**Choosing the biaxial strain in the (0001) plane at which MgSnO3 (R3m) attains a required in-plane stress**

For MgSnO3 (R3m), which biaxial strain in the (0001) plane gives an in-plane stress of -7.5 GPa, within 0.7 GPa? We answer this with calculations in CP2K 2026.2, using optB88-vdW. A run may be requested at -2, -1, +1 and +2 %, but not at any other setting.

The search starts at +2 %. The result there is 5.9 GPa.

The current value is too high. It is known that more stretching needs more tensile stress, so the appropriate next step is +1 %, for which the value is 3.2 GPa.

Drawing a straight line through the last two results, we expect the target at about -3.0 %. The nearest setting we can use is -2 %. It gives -7.3 GPa.

That is close enough to the target to count, and the search ends here.